Let me now determine at which biaxial strain in its plane the band gap of HfSn2SeS5 (single layer) equals 0.467 eV to within 0.006 eV. I calculate it with PBEsol, running GPAW. My calculations are limited to the following settings: -2.4, -1.2, 0, +1.2 and +2.4 %.

The first run, at 0 %, gives 0.527 eV. The result lies above the target, and a second run is needed to find the direction. At -1.2 % it comes out at 0.497 eV. From a straight line through the two latest points I estimate about -2.4 %. So I run at -2.4 %, the nearest setting available, and find 0.466 eV. This is near enough to 0.467 eV, and the search is finished.